A crystal with a specified effective hole mass from among crystals that contain scandium

Calculations with VASP 6.6.1 at the r2SCAN level were carried out candidate by candidate to find which of 12 crystals that contain scandium has an effective hole mass of 0.81 mₑ within 0.07 mₑ. Table entries below give the minimum direct gap of each candidate as known from earlier calculations.

| candidate | structure | minimum direct gap (eV) |
|---|---|---|
| LaScZnO4 | I4mm | 1.77 |
| CsScHf2O6 | Amm2 | 4.19 |
| Li2YScS4 | C2/m | 2.30 |
| ScTaO4 | I4_1md | 3.97 |
| ScIn3Bi2N6 | C2 | 0.79 |
| LuScTa2O8 | Cm | 4.57 |
| YSc2InN4 | P4mm | 0.80 |
| YScBN3 | Pm | 1.40 |
| Sc4Ga3N7 | C2/m | 1.38 |
| ScInO3 | R-3 | 4.06 |
| LaSc2AlO6 | P-3m1 | 3.62 |
| Sc3BN4 | P2_1/m | 0.90 |

Among crystals that contain scandium, a larger minimum direct gap has mostly gone with a larger effective hole mass in earlier results, and the choice of candidates is guided by this.

1. The search starts with CsScHf2O6, which yields an effective hole mass of 1.84 mₑ.
2. With the result above the target, we turned to LaSc2AlO6, whose minimum direct gap of 3.62 eV is smaller, and found 1.28 mₑ.
3. Being too high, this led us to a candidate with a smaller minimum direct gap, namely Li2YScS4 (2.30 eV), for which the calculation gives 0.83 mₑ.

Since this lies within the tolerance, this crystal is the one that was looked for, and three runs were needed in all.